Using PBEsol in VASP, I vary the biaxial strain in the (0001) plane until the volume per atom of Sb (R-3m) is 30.1 Å³ to within 0.1 Å³. The settings open to me are -2, -1, 0, +1 and +2 %, and nothing else.

The first run, at 0 %, gives 29.8 Å³. So far the result is too low. I know that stretching a crystal usually gives it more volume, so the next setting to try was +2 %. It gave 30.4 Å³. A straight line through the last two runs reaches the target at about +1.0 %. The nearest setting available is +1 %, which gives 30.1 Å³. Good enough: the result is within tolerance, and I made three runs in total.

The table below collects the runs from this entry in the order I ran them.

| strain (%) | volume per atom (Å³) |
|---|---|
| 0 | 29.8 |
| 2 | 30.4 |
| 1 | 30.1 |